## Finding the biaxial strain in the (100) plane that gives BaPd2SeC (P4mm) the wanted density

At which biaxial strain in the (100) plane does the density of BaPd2SeC (P4mm) come to 7.65 g/cm³, within 0.02 g/cm³? We answer this with calculations using PBEsol in GPAW. The settings available for the runs were -1, 0, +1 and +2 %, and no others.

Starting with +1 %, we get 7.70 g/cm³. The value so far is too high. Since stretching a crystal usually lowers its density, the next setting should lie on the side that corrects this, so we try +2 %, which gives 7.62 g/cm³. Neither +1 % nor +2 % brings the result within the tolerance, although the target of 7.65 g/cm³ lies between the two, and no setting sits between them. The best we can do is +2 %, which gives 7.62 g/cm³. Drawing a straight line between the two results, the target would be reached at about +1.6 %.